The question here is which of 11 films that contain aluminium has an ionisation energy of 6.46 eV, within 0.10 eV. The ionisation energy is calculated for one candidate at a time with PBE in CP2K. Before these calculations, all structures were relaxed with PBEsol.

From earlier calculations, the band gap is available for every candidate. These values appear in the table that follows.

| candidate | crystal structure | film | band gap (eV) |
|---|---|---|---|
| TaAlO4(100) | C2/m | 17.4 Å | 3.82 |
| Al2B3N5(100) | C2 | 6.3 Å | 3.29 |
| LiAlO2(001) | P4_12_12 | 6.3 Å | 3.86 |
| Sc3Al2N5(100) | C2/m | 13.2 Å | 0.93 |
| GaAlSb2(11-20) | P3m1 | 6.5 Å | 0.40 |
| Al2SiO5(001) | Cmcm | 13.6 Å | 4.80 |
| Al2CuSiN4(11-20) | P-6m2 | 6.3 Å | 0.47 |
| AlInO3(10-10) | P6_3/mmc | 8.5 Å | 1.43 |
| AlN(110) | zinc blende | 7.7 Å | 2.29 |
| NaLiAl2O4(010) | C2/m | 4.3 Å | 2.40 |
| AlGaInP3(11-20) | P3m1 | 7.9 Å | 1.37 |

Among films that contain aluminium, a larger band gap has mostly gone with a higher ionisation energy in earlier results, and the choice of candidates follows this.

A first calculation for AlInO3(10-10) yields 5.83 eV. Too low a result points to a larger band gap, and AlN(110), at 2.29 eV, is calculated next, yielding 5.50 eV. Against the rule of thumb, AlN(110) lands further from the target, which shows that band gap alone does not decide the outcome. The search goes on. Next comes Al2B3N5(100), chosen for its larger band gap of 3.29 eV because the last result was too low, and it yields 5.77 eV. Since the value is too low, a crystal with a larger band gap is chosen next. This is LiAlO2(001), with 3.86 eV, and it gives 6.44 eV. After four runs, LiAlO2(001) is found to meet the target of 6.46 eV with 6.44 eV.